# A crystal with a chosen density among crystals of two elements

Which of 12 crystals of two elements has a density of 13.0 g/cm³, within 0.4 g/cm³? Runs with SevenNet-l3i5 in SevenNet test one candidate at a time. Each candidate's mean atomic mass is already available:

```
candidate     structure  mean atomic mass (u)
AlP           rock salt                    29
Si3Ge             P-4m2                    39
TiZn          CsCl type                    57
RuMo            WC type                    99
AgP2             P2_1/c                    57
Si7C               Pmm2                    26
IrRu11             Pmm2                   109
OsSi              P2_13                   109
Zr2Ga            I4/mcm                    84
Ta2Ni      antifluorite                   140
NiMo               P2/m                    77
Ti3Ga          P6_3/mmc                    53
```

Earlier data on crystals of two elements: mean atomic mass and density mostly rise together. So a higher mean atomic mass points to a higher density. This guides the selection.

1. The search starts with AlP. Result: 3.0 g/cm³.
2. This is too low. The next choice is IrRu11, whose mean atomic mass is higher, at 109 u. It gives 12.9 g/cm³.

This is the crystal we were looking for. No further candidate is needed.